# A search over the biaxial strain in the (0001) plane for a given density of Co7Ge4 (P-6m2)

Using LDA in GPAW 26.7.0, we searched for the biaxial strain in the (0001) plane at which the density of Co7Ge4 (P-6m2) equalled 9.05 g/cm³ within 0.01 g/cm³. The available settings were 0, +0.5, +1 and +1.5 %, and no calculations were made between or beyond them.

We began at 0 % and obtained 9.23 g/cm³. The result so far was too high. Since stretching a crystal usually lowers its density, the next run used +1 %, which gave 9.11 g/cm³.

Treating the last two results as lying on a straight line gave an estimate of about +1.50 %, so the next run was made at +1.5 %, yielding 9.05 g/cm³. This was within the tolerance of the target, and the search ended after three runs.